**Choosing the biaxial strain in the (001) plane for Si3GeSn2N8 (C2) to reach a set in-plane stress**

We want to find the biaxial strain in the (001) plane at which Si3GeSn2N8 (C2) has an in-plane stress of 3.00 GPa, allowing a tolerance of 0.60 GPa. The calculations use PBE in VASP 6.6.1. The calculations are restricted to the following settings: -1.6, -0.8, +0.8 and +1.6 %.

The first run, at -1.6 %, gives -6.52 GPa. With the value too low, the choice of the next setting follows from the fact that more stretching needs more tensile stress. Accordingly, +0.8 % is tried next, and it yields 3.09 GPa.

This is within the tolerance of the target, so the search ends here. For reference, interpolation between the runs gives about +0.778 % as the setting for exactly 3.00 GPa.